This section determines the strain along [1-100] under uniaxial stress that brings the transverse strain of SnSe2 (CdI2 type) to 0.61 % within 0.10 %. The calculations use SevenNet-0+D3(BJ) in SevenNet 0.13.0. The calculations cover only the settings -3, -1.5, +1.5 and +3 %.

We start the search at +3 %, which gives -1.05 %. So far the value is too low. Given that a crystal that is stretched in one direction usually shrinks across it, the search turns to -1.5 %, where the calculation yields 0.56 %. The result is close enough to the target of 0.61 %, so no further run is needed.